**Finding the shear strain between [001] and [010] that gives Al4Ni3Pt (Cmmm) the wanted mean nearest-neighbour distance**

The task was to determine the shear strain between [001] and [010] that brings the mean nearest-neighbour distance of Al4Ni3Pt (Cmmm) to 2.467 Å within 0.002 Å. I used PBEsol in VASP 6.6.1 for this. The calculations can only be carried out at 0, +1.5, +3 and +4.5 %, so the answer is limited to these settings.

A first run at 0 % gave a value of 2.504 Å.
With the extreme setting of the first run giving too high a result, every remaining candidate lay on a single side of it. Of these, +1.5 % was tried next, and the calculation returned 2.491 Å.
The last two runs, joined by a straight line, suggest about +4.3 %. At +4.5 %, the nearest setting available, the result was 2.467 Å.
With this result the target is met within the tolerance, after three runs.

The following table summarises each run in turn, from first to last.

| strain (%) | mean nearest-neighbour distance (Å) |
|---|---|
| 0 | 2.504 |
| 1.5 | 2.491 |
| 4.5 | 2.467 |